### Crystals of space group P3m1 screened for a prescribed maximum zone-centre phonon frequency without LO shift

From a set of 11 crystals of space group P3m1, a crystal with a maximum zone-centre phonon frequency without LO shift of 673.24 cm⁻¹, allowing a deviation of 20.00 cm⁻¹, is to be found. Each candidate is calculated individually in UPET 0.3.1 at the PET-MAD-S 1.6 level.

The bulk modulus of each candidate, known from earlier calculations, is listed below.

| candidate | bulk modulus (GPa) |
|---|---|
| Ti2AlPt | 128.9 |
| VW3CN3 | 314.1 |
| Mg6TeSe3S2 | 47.8 |
| HfNbCN | 272.4 |
| Hg6SeS5 | 52.3 |
| AlGa2InSb4 | 47.2 |
| GaCuTeSe | 54.3 |
| Si11Ge | 86.2 |
| Al3SbPN | 79.7 |
| BaSrCdAs2 | 40.9 |
| Hf2MoCN2 | 227.7 |

The choice of candidates is guided by earlier results for crystals of space group P3m1, in which a higher bulk modulus mostly goes with a higher maximum zone-centre phonon frequency without LO shift.

1. For AlGa2InSb4, the first candidate, the calculated maximum zone-centre phonon frequency without LO shift is 315.62 cm⁻¹.
2. The last result falls short of the target. A candidate with a higher bulk modulus is therefore calculated: HfNbCN (272.4 GPa), which yields 695.36 cm⁻¹.
3. Drawing a straight line through the last two points, the target should sit near a bulk modulus of 259.3 GPa. Hf2MoCN2 is nearest among those left, with 227.7 GPa, and comes out at 664.93 cm⁻¹.

This is within the tolerance around the target of 673.24 cm⁻¹, so this crystal is the one sought. The search is ended after three runs.